Using PBEsol in VASP 6.6.1, we calculate the Debye temperature of InP (zinc blende) at several values of the share of In replaced by Ga until it reaches 435 K, within 7 K. Here the available settings are 0, 25, 50, 75 and 100 %, and results exist for no others.

We begin at 50 % and obtain 350 K. That lies below the target. To learn which way to move, we add a run at 100 %, which gives 434 K. At 100 % we obtain 434 K, close enough to 435 K, so the search is complete after two runs.